At what pressure does the maximum zone-centre phonon frequency without LO shift of La2TeS2 (I4/mmm) come to 336 cm⁻¹, within 1 cm⁻¹? To answer this, we ran calculations with PBEsol in VASP 6.6.1 at a sequence of settings. Our runs are restricted to 0, 2, 4 and 6 GPa, which means any answer must come from among these points.

A first run at 0 GPa yielded 309 cm⁻¹.
After the first run, made at an extreme of the range, came out too low, the direction of the search was fixed, and the following run at 4 GPa produced 328 cm⁻¹.
A straight line through the last two runs reaches the target at about 5.7 GPa. The nearest available setting is 6 GPa, and the run there gave 336 cm⁻¹.
That is close enough to the target of 336 cm⁻¹, and no further runs were needed.